**Which of the crystals of space group Cm has the wanted formation energy**

The target was a formation energy of -2.22 eV/atom, within 0.08 eV/atom. The candidates were 15 crystals of space group Cm. I calculated one at a time, with MACE-MPA-0+D3(BJ) in MACE. The table lists the mean nearest-neighbour distance of every candidate. These values come from earlier calculations.

```
candidate    mean nearest-neighbour distance (Å)
Sc3Al4GaN8                                 1.930
Al5GaAs4P2                                 2.396
Ga2InN3                                    1.974
MgZn2O3                                    1.976
Zn4Cd4Te7S                                 2.631
BiSb3Te3Se3                                2.948
WMo3Se4S4                                  2.448
Zr5HfN6O3                                  2.135
GaIn2Sb2As                                 2.596
Sb3AsTe5Se                                 2.815
MgZn2Be2O5                                 1.764
Ga5InTe5Se                                 2.573
Ga2TeSe                                    2.493
LiPSe2                                     2.359
Ga3InS4                                    2.371
```

Earlier results for crystals of space group Cm show that those with a larger mean nearest-neighbour distance mostly have a higher formation energy. I used that to pick the next candidate. The first candidate was Sb3AsTe5Se. Its formation energy came out at -0.07 eV/atom. Too high. Next was Sc3Al4GaN8, with a smaller mean nearest-neighbour distance of 1.930 Å. The result was -1.46 eV/atom. The result was above the target. So I went to a smaller mean nearest-neighbour distance and chose MgZn2Be2O5 (1.764 Å). That gave -2.27 eV/atom. This one fits, so I stopped here.